Using Quantum ESPRESSO at the PBE level, I search for the biaxial strain in the (001) plane that brings the volume per atom of LuYV2O8 (I-4m2) to 13.33 Å³, with a tolerance of 0.03 Å³. For this question I was limited to 0, +1, +2 and +3 %.

I begin at +3 %, where I find 13.75 Å³. At this point my result was too high. It is known that stretching a crystal usually gives it more volume, so the next setting I chose was +1 %, and it yielded 13.35 Å³. This matches the target of 13.33 Å³ within the tolerance, so I stopped the search after two runs.